Using UPET 0.3.1 with PET-OMat-S+D3(BJ), we calculate the formation energy of 10 crystals that contain iodine, one at a time, looking for a value of -1.590 eV/atom within 0.050 eV/atom. The following table gives the mean nearest-neighbour distance for each candidate, as found in earlier calculations.

```
candidate,mean nearest-neighbour distance (Å)
SbAsS2I2 (P2_1/m),2.607
MgGaSe2I (P2/m),2.625
Mg2PI (R-3m),2.714
SnPbI6 (R3),2.947
Ca2BiI (P3m1),3.113
CsRbGe2I6 (P4/mmm),3.189
Zn4P2IBr (P3m1),2.386
Cs2V2I3Br3 (P-6m2),2.956
CsSrI2Cl (Pm),3.148
K3HI2 (P4/mmm),3.093
```

To guide the choice, we rely on earlier results for crystals that contain iodine: where the mean nearest-neighbour distance is larger, the formation energy is mostly lower.

We start with Mg2PI. Its formation energy is calculated to be -0.895 eV/atom.

Since the value is too high, we try K3HI2, whose mean nearest-neighbour distance is larger at 3.093 Å. The result is -1.131 eV/atom.

The value lies above the target, and the next choice is therefore CsSrI2Cl, with a larger mean nearest-neighbour distance of 3.148 Å. Its result is -2.142 eV/atom.

The value lies below the target, and the next choice is therefore Ca2BiI, with a smaller mean nearest-neighbour distance of 3.113 Å. Its result is -1.209 eV/atom.

After four runs, the search stops without a match. Judging by the results so far and the rule that guided the search, the crystal we want should have a mean nearest-neighbour distance between 3.113 Å and 3.148 Å, but none of the untried candidates falls in that range. The closest result was that of Ca2BiI, at -1.209 eV/atom.